Which of these 11 crystals that contain hydrogen has a Debye temperature of 320 K, within 10 K? We find out by calculating one candidate after another with PET-MAD-S 1.6 in UPET. Known beforehand, the mean atomic mass of the candidates:

```
candidate   structure  mean atomic mass (u)
Mg2Zn2HF7          Cm                 26.11
Rb3NaH4            C2                 35.43
PdSnH6            R-3                 28.90
YH2          fluorite                 30.31
Mg3BiH3         Pm-3m                 40.70
MgZnH3F            Cm                 18.62
Sr2AsH         P4/mmm                 62.79
Cs2HF            R-3m                 71.46
ZrHfH4           R-3m                 45.62
AgHF2            R-3m                 36.72
LiAg3Pd2H4       Amm2                 54.74
```

In earlier results for crystals that contain hydrogen, mean atomic mass and Debye temperature mostly move in opposite directions: a higher mean atomic mass, a lower Debye temperature. That tells us where to look. Starting with Sr2AsH, we get a Debye temperature of 295 K. The value falls short. A lower mean atomic mass should help, so LiAg3Pd2H4, at 54.74 u. It gives 208 K. The rule of thumb fails for LiAg3Pd2H4: its result moves away from the target. The mean atomic mass is not the whole story, and we keep going. Since that is too low, we pick a crystal with a lower mean atomic mass, namely Mg3BiH3 at 40.70 u. It gives 314 K. This is the crystal that was sought, with a value matching 320 K.